# SiGeSn2O8 (Cmmm): volume per atom against pressure

This search varies the pressure for SiGeSn2O8 (Cmmm). The target is a volume per atom of 10.203 Å³, give or take 0.020 Å³. The calculations use rigid-ion Morse in LAMMPS. Calculations can be done for 0, 2, 4 and 8 GPa and for no other setting.

At 0 GPa, the first run yields 10.356 Å³.

The current value is too high. The next setting follows from physics, because pressure lowers the volume per atom. We choose 2 GPa. It yields 10.275 Å³.

The last two runs, joined by a straight line, hit the target near 3.8 GPa. The closest available setting is 4 GPa, which gives 10.198 Å³.

This is close enough to the target of 10.203 Å³. The search is complete.